Calculations with PBE+U in VASP 6.6.1 are used to find, among 12 crystals of space group P2/c that contain fluorine, a crystal whose lattice parameter b equals 6.05 Å to within 0.03 Å. Only one candidate is calculated at a time.

The mean atomic mass of each candidate is already known and is listed in the following table.

```
candidate  mean atomic mass (u)
K2VNiF8                      28
Cs2V2OF10                    38
K2VCrF8                      28
Rb2VMnF8                     36
Rb2V2OF10                    32
CrAgF4                       39
K2V2OF10                     26
Rb2VCrF8                     35
K2VMnF8                      28
Cs2VFeF8                     44
Rb2VFeF8                     36
Cs2VMnF8                     44
```

In earlier results for crystals of space group P2/c that contain fluorine, the mean atomic mass and the lattice parameter b mostly increase together. This relation, limited to crystals of space group P2/c that contain fluorine, served as a guide in the search.

1. Starting with Rb2VCrF8, a value of 6.53 Å is obtained.
2. With the result above the target, K2VNiF8 is selected next for its lower mean atomic mass of 28 u. This yields 6.04 Å.

As this value lies within the tolerance of the target, the search among the crystals was concluded with this candidate.